**Minimum direct gap of AlGa2InO6 (Cm) as a function of biaxial strain in the (001) plane**

For AlGa2InO6 (Cm), we look for the biaxial strain in the (001) plane at which the minimum direct gap equals 1.818 eV within a tolerance of 0.020 eV. The answer is found by running PBE calculations in VASP at several settings. Because runs are possible only at -1.6, -0.8, 0, +0.8 and +1.6 %, any setting outside this list lies beyond what the data set can address.

The first run, at 0 %, gives 1.741 eV.

The result is too low, but one run cannot show which way the setting should change, so the next calculation is done at +0.8 %. It gives 1.641 eV.

A straight line through the last two runs reaches the target at about -0.62 %. The nearest available setting is -0.8 %, and the run there gives 1.821 eV.

As this lies within the tolerance of the target, the search ended at this point.